Biaxial strain in the (010) plane as a means of setting the in-plane stress of HfTi3O8 (Cmmm)

This section determines the biaxial strain in the (010) plane at which HfTi3O8 (Cmmm) attains an in-plane stress of 8.4 GPa, within 0.9 GPa, using PBE calculations carried out in CP2K. Calculations are available at -1.5, -0.75, +0.75 and +1.5 % and at no other settings.

Starting at +0.75 % gives a value of 4.2 GPa.

With the current result too low, the next step follows from the fact that more stretching needs more tensile stress. That step is +1.5 %, and its value is 8.1 GPa.

That is close enough to the target of 8.4 GPa, so no further run is needed.